Finding the share of I replaced by Cl that gives Cs2SnI6 (Fm-3m) a target density

At which share of I replaced by Cl does the density of Cs2SnI6 (Fm-3m) reach 4.374 g/cm³, within 0.060 g/cm³? Calculations with PBE in GPAW 26.7.0 answer this. Calculations are available only at the following settings: 0, 33.3, 50, 83.3 and 100 %.

We start at 100 % and obtain 3.227 g/cm³. The opening run took the outermost setting and fell short of the target. This leaves a single direction open. Moving to 83.3 % gives 3.435 g/cm³. The linear estimate from the last two runs is about 8 %. We take 0 %, the nearest setting available, and obtain 4.358 g/cm³. The result is close enough to the target of 4.374 g/cm³, and the search stops here.

All runs from this section are collected in the following table in the order they were carried out.

```
share replaced (%)  density (g/cm³)
100                           3.227
83.3                          3.435
0                             4.358
```